Calculations with PBE+D3(BJ) in GPAW 26.7.0 were run one candidate at a time to find which of 11 sheets that contain selenium gives an interlayer binding energy of 0.44 J/m² within 0.01 J/m².

From earlier calculations, the layer spacing was available for every candidate:

| candidate | form | layer spacing (Å) |
|---|---|---|
| GaSe | turned 180°, Se over a hollow | 7.9236 |
| In2TeSe | parallel, Se over Te | 9.3453 |
| HfTeSe | parallel, Te over Te | 6.3926 |
| BiAsTeSe2 | turned 180°, Te over Bi | 9.6680 |
| ZrTeSe | parallel, Se over Zr | 6.5545 |
| TiSeS | parallel, Se over Ti | 6.0045 |
| GeSe2 | parallel, Se over Se | 6.6787 |
| NiPtSe2 | turned 180°, Se over Ni | 6.3978 |
| ZrSeS | parallel, S over Se | 6.4635 |
| Y2Te2Se | turned 180°, Te over Y | 10.0995 |
| SnSeS | turned 180°, Se over S | 6.7642 |

The candidates were ordered using a trend found in earlier results for sheets that contain selenium: those with a larger layer spacing mostly had a lower interlayer binding energy. Run one was done for GaSe and gave 0.29 J/m². The value was below the target. HfTeSe followed, with a smaller layer spacing of 6.3926 Å, and yielded 0.44 J/m². The result met the target of 0.44 J/m² within the tolerance, so this was the crystal being sought.